The question is at which thickness of a hydrogen-capped film with (10-11) faces the electron affinity of Si (P6_3/mmc) reaches 3.37 eV, within 0.02 eV. Calculations with TASK in VASP answer it. The crystal structures had been relaxed with HSE06 before these calculations. Runs are available only at 4.4, 7.3, 10.3 and 13.2 Å.

The search starts at 4.4 Å. This gives 2.93 eV. Too low a result at the end of the range leaves only one direction open. The first run gave such a result. The next run therefore uses 7.3 Å. It yields 3.28 eV. The result moved the right way, not far enough. The search goes on to 10.3 Å, which gives 3.37 eV. This lies close enough to the target of 3.37 eV. The search stops after three runs.